## A worked search through sheets that contain magnesium for a given minimum direct gap

Among 8 sheets that contain magnesium, the one with a minimum direct gap of 4.754 eV is to be found, to within 0.090 eV. The candidates are calculated one at a time in VASP with r2SCAN.

The mean nearest-neighbour distance of each candidate is known from earlier calculations and is listed in the following table.

\begin{tabular}{lr}
\hline
candidate & mean nearest-neighbour distance (Å) \\
\hline
MgSn3O4 & 2.088 \\
Mg3SiPb2Cl18 & 2.424 \\
MgSnP2S6 & 2.181 \\
MgI2 & 2.932 \\
Mg2Br3Cl & 2.589 \\
MgGeBr6 & 2.520 \\
Mg2IBr3 & 2.660 \\
Mg2Br3F & 2.474 \\
\hline
\end{tabular}

The choice of candidates can be guided by earlier results for sheets that contain magnesium. In those, the minimum direct gap was mostly larger when the mean nearest-neighbour distance was larger.

To begin with, the minimum direct gap of Mg2IBr3 is calculated. It is 4.229 eV. This result is too low, so a crystal with a larger mean nearest-neighbour distance is chosen next: MgI2, whose mean nearest-neighbour distance is 2.932 Å. It gives 4.712 eV. This result lies within the tolerance, and the search among the crystals is stopped here after two runs.